Among 11 crystals that contain tellurium, one with a maximum zone-centre phonon frequency without LO shift of 145 cm⁻¹, within 6 cm⁻¹, is wanted. Calculations with PBE in the unnamed code treat one candidate at a time.

The following table gives the volume per atom of the candidates. The values come from earlier calculations.

```
candidate             volume per atom (Å³)
SnPbTeS (R3m)                       30.057
CdPbTe2 (R-3m)                      31.932
Cd3TeS2 (P-3m1)                     23.281
Eu2TeS (P4/mmm)                     30.365
ZnPbTe2 (P-4m2)                     38.194
Zn3Cd3TeSe3S2 (P31m)                26.269
ZnPb2Te2Se (P-3m1)                  29.610
LiYTe2 (R3m)                        37.534
KTe2O6 (Fd-3m)                      16.096
CdSn2Te2Se (P3m1)                   29.750
Zn2TeSe (P-4m2)                     26.460
```

Among crystals that contain tellurium, a larger volume per atom has in earlier results mostly gone together with a lower maximum zone-centre phonon frequency without LO shift. The search draws on this tendency.

The search starts with KTe2O6. The result is 549 cm⁻¹.

Since the value is too high, the next candidate should have a larger volume per atom. For ZnPbTe2 (38.194 Å³), the result is 147 cm⁻¹.

This value is close enough to the target of 145 cm⁻¹. The search among the crystals ends here.